**Crystals of space group I-42d screened for a target elastic constant C11**

Calculations with PET-OMat-S in UPET are used to identify which of 9 crystals of space group I-42d has an elastic constant C11 of 120.32 GPa, to within 3.00 GPa. They are done one candidate at a time. For each candidate, the mean nearest-neighbour distance has already been calculated. These values are collected in the following table.

| candidate | mean nearest-neighbour distance (Å) |
|---|---|
| Ga2SiS | 2.42 |
| KMnO2 | 2.14 |
| LiInTe2 | 2.80 |
| LiInS2 | 2.47 |
| ScInN2 | 2.13 |
| LiGaS2 | 2.34 |
| LiAlS2 | 2.32 |
| AlCuTe2 | 2.61 |
| MgZnSe2 | 2.52 |

The choice is guided by earlier results for crystals of space group I-42d, which show that those with a larger mean nearest-neighbour distance mostly have a lower elastic constant C11. The search opens with Ga2SiS. Its elastic constant C11 is 93.38 GPa. This is too low, so a crystal with a smaller mean nearest-neighbour distance is chosen next: LiAlS2, with a mean nearest-neighbour distance of 2.32 Å. It gives 67.96 GPa. Against expectation, the result for LiAlS2 is further from the target than before. Other factors besides the mean nearest-neighbour distance must play a role. We continue. Since the value lies below the target, ScInN2 follows, with its smaller mean nearest-neighbour distance of 2.13 Å. It yields 162.44 GPa. From the last two results, a linear estimate places the target near a mean nearest-neighbour distance of 2.21 Å. KMnO2, with 2.14 Å, is the nearest candidate left and gives 120.01 GPa. This crystal is therefore the one that was sought, and the search ends here.